Searching crystals of space group F-43m for a chosen elastic constant C12

Question: which of 12 crystals of space group F-43m has an elastic constant C12 of 175.08 GPa, within 4.00 GPa? We calculate the elastic constant C12 one candidate at a time, using PET-MAD-S 1.6 in UPET 0.3.1. The table below shows the volume per atom for each candidate. These values come from earlier calculations.

| candidate | volume per atom (Å³) |
|---|---|
| SiGe5N8 | 9.582 |
| MgZrInIr | 18.038 |
| Ta4InTe4Se4 | 26.739 |
| MgZrAlIr | 16.773 |
| CaLiIn2 | 23.815 |
| ZrHfAl4 | 17.169 |
| Li2AlPd | 14.060 |
| TiAgPdSi | 15.043 |
| Li2AlRh | 13.213 |
| Sc2AuSn | 20.924 |
| TiCu4Pt | 12.678 |
| LiCdAuSn | 19.015 |

Among crystals of space group F-43m, a larger volume per atom mostly goes with a lower elastic constant C12. This comes from earlier results. It helps us pick the next candidate. Candidate 1 is CaLiIn2. It gives 36.34 GPa. Since the value is too low, we look for a smaller volume per atom. SiGe5N8 has 9.582 Å³. It gives 173.96 GPa. This crystal matches the target within the tolerance. The search is done.